Target: a strain normal to the plane of -0.76 % for Si5GeC4 (I-4), within 0.08 %. Setting varied: biaxial strain in the (001) plane. Each run is calculated with PET-OMAD-S+D3(BJ) in UPET 0.3.1. Calculations can be performed at -1, -0.5, +0.5 and +1 % only.

The initial run is made at -0.5 % and gives 0.47 %. The result is too high, and because a crystal that is stretched in a plane usually gets thinner across it, the search moves to +1 %. This run gives -0.73 %. The target of -0.76 % is met within the tolerance after two runs.